For In2AsP (P-4m2), the pressure is sought that brings the lattice parameter c to 5.931 Å, within 0.003 Å, using PBEsol calculations in GPAW. The accessible settings are limited to 0, 0.5, 1 and 2 GPa.

A first calculation at 2 GPa returns 5.903 Å. The value so far is too low. Since pressure usually shortens the lattice parameters, the next run uses 0.5 GPa, which gives 5.947 Å.

A straight line through the two latest results meets the target near 1.05 GPa, so the next run uses 1 GPa and gives 5.932 Å. That result meets the target of 5.931 Å within the tolerance. The search stops after three runs.